Among 14 crystals that contain mercury, we search for a mean nearest-neighbour distance of 2.644 Å, with a tolerance of 0.040 Å. The mean nearest-neighbour distance is calculated for one candidate after another, with rev-vdW-DF2 in VASP.

The table below gives the known mean atomic mass of every candidate.

| candidate | structure | mean atomic mass (u) |
|---|---|---|
| HgAsI2N | Amm2 | 108.66 |
| HgSnSe2 | R3m | 119.31 |
| Hg2MoO4 | P2_1/c | 80.16 |
| Cd3HgS4 | Cm | 83.26 |
| HgSbAs | P3m1 | 132.42 |
| HgBr | I4/mmm | 140.25 |
| HgO | Pnma | 108.29 |
| HgWTeO6 | P-42_1m | 67.56 |
| HgBiS2 | P3m1 | 118.42 |
| HgS | Pnma | 116.33 |
| HgI | I4/mmm | 163.75 |
| Hg2Si2Te3S3 | C2/m | 93.63 |
| Hg2Pt | P4/mmm | 198.75 |
| HgPbSeS | P3m1 | 129.71 |

Among crystals that contain mercury, a higher mean atomic mass mostly goes with a larger mean nearest-neighbour distance. This is known from earlier results. It guided my choice. First we calculate HgAsI2N. It gives 2.303 Å. Since the result is too low, we look for a higher mean atomic mass. HgBr has 140.25 u. Its result is 2.619 Å. That matches the target of 2.644 Å within the tolerance. The search ends with this crystal.